A screen of crystals of space group R3m for a given minimum direct gap

The task is to find a crystal with a minimum direct gap of 1.07 eV, within 0.20 eV. There are 10 crystals of space group R3m to choose from. We calculate them one by one with PBE0@PBE in GPAW. The atomic positions and cells had been relaxed with PBE+D3(BJ) before these runs. The table gives the known mean atomic mass of each candidate.

```
candidate  mean atomic mass (u)
LiBiNF                    62.23
CdSnS2                    73.81
LiPO3                     17.18
In2PI                     96.88
NaLuH2F2                  39.66
In2PBr                    85.13
Mg2PBr                    39.87
AlBPN                     20.69
BiAsTeSe2                113.89
NaHS                      18.69
```

We choose the next candidate with a rule from earlier results. For crystals of space group R3m, the minimum direct gap is mostly smaller when the mean atomic mass is higher.

We begin with AlBPN and obtain 3.20 eV. This is too high. So we pick a crystal with a higher mean atomic mass: LiBiNF, with 62.23 u. It gives 3.15 eV. Too high. We need a higher mean atomic mass, so we take In2PI (96.88 u). It gives 2.11 eV. This lies above the target. So we move to a higher mean atomic mass. BiAsTeSe2 has 113.89 u and gives 1.23 eV. This crystal meets the target of 1.07 eV. The search ends after four runs.